**Finding the share of Sb replaced by As at which AlGa2InSb4 (Cm) reaches the wanted lattice parameter a**

We look for the share of Sb replaced by As at which AlGa2InSb4 (Cm) has a lattice parameter a of 14.608 Å, within 0.050 Å. All runs use PET-OMAD-S in UPET 0.3.1. Calculations can be run at 0, 25, 50, 75 and 100 % and at no other settings.

Starting at 25 % gives 14.410 Å.

This is too low, and one run does not show which way to go, so a second run follows at 0 %. It gives 14.610 Å.

This is close enough to the target, and the search ends after two runs.